# Finding the biaxial strain in the (100) plane at which CuBSe2 (I-42d) reaches a target volume per atom

We look for the biaxial strain in the (100) plane that brings the volume per atom of CuBSe2 (I-42d) to 15.979 Å³ (tolerance 0.040 Å³), calculating with HISS+SOC in the unnamed plane-wave code. The choice is limited to -4.5, -3, -1.5 and 0 %. Settings in between can't be run.

The first run, at 0 %, gives 16.799 Å³. We are too high at the moment. Since stretching a crystal usually gives it more volume, -3 % is the sensible next step. It comes out at 16.254 Å³. Going by a straight line through the last two results, the target should be near -4.5 %. At -4.5 %, the nearest setting, we get 15.983 Å³. Close enough to the target of 15.979 Å³. The search ends after three runs.